### Finding the biaxial strain in the (0001) plane that gives NiPdO2 (R-3m) a chosen in-plane stress

This search uses r2SCAN in the unnamed plane-wave code to find the biaxial strain in the (0001) plane at which NiPdO2 (R-3m) reaches an in-plane stress of −1.798 GPa within 0.300 GPa. The available settings are -1, -0.5, +0.5 and +1 %. Any answer therefore has to be one of these values.

We begin at +1 % and obtain 3.166 GPa.

The result so far is too high. Since more stretching needs more tensile stress, the next setting should lie on the side that corrects this, so we ran −0.5 %, which gave −1.735 GPa.

This meets the target: at −0.5 %, the value is −1.735 GPa. The search took two runs.